This search varies the pressure for MgZn2O3 (P3m1). The target mean nearest-neighbour distance is 1.975 Å, within 0.001 Å. Each run is a calculation with PBE in Quantum ESPRESSO 7.5. Runs are possible only at 0, 2, 4 and 6 GPa.

First run at 0 GPa. Result: 1.995 Å.

The value is too high. We know that pressure usually brings the atoms closer together. So we move to 4 GPa. The result is 1.975 Å. The target 1.975 Å is met within the tolerance. The search ends here.